Screening crystals that contain lithium for a target formation energy

Target: a formation energy of -0.700 eV/atom, within 0.080 eV/atom, among 12 crystals that contain lithium. Candidates are computed in turn with PBEsol in VASP. The mean nearest-neighbour distance of every candidate is known from earlier calculations and listed below.

| candidate | structure | mean nearest-neighbour distance (Å) |
|---|---|---|
| LiBO2 | P2_1/c | 1.50 |
| Na3LiO2 | Pn-3m | 2.32 |
| Li2WGeS6 | R3 | 2.32 |
| Li4SiGeO6 | Cm | 1.76 |
| LiIO3 | P6_3 | 1.88 |
| LiGa | Fd-3m | 2.66 |
| Li2HfNiS4 | P2/m | 2.37 |
| Li2NbSbS6 | R-3 | 2.44 |
| LiScTeS | Pmm2 | 2.50 |
| LiAl7 | P-6m2 | 2.84 |
| LiLaCdSb2 | Pmmm | 2.99 |
| Li7BiO6 | R3 | 1.93 |

The choice is guided by earlier results for crystals that contain lithium: a larger mean nearest-neighbour distance has mostly come with a higher formation energy.

First up is LiGa, at -0.344 eV/atom. This is too high. The next candidate should have a smaller mean nearest-neighbour distance. Li2NbSbS6, at 2.44 Å, gives -0.646 eV/atom. This crystal is the one the search was looking for.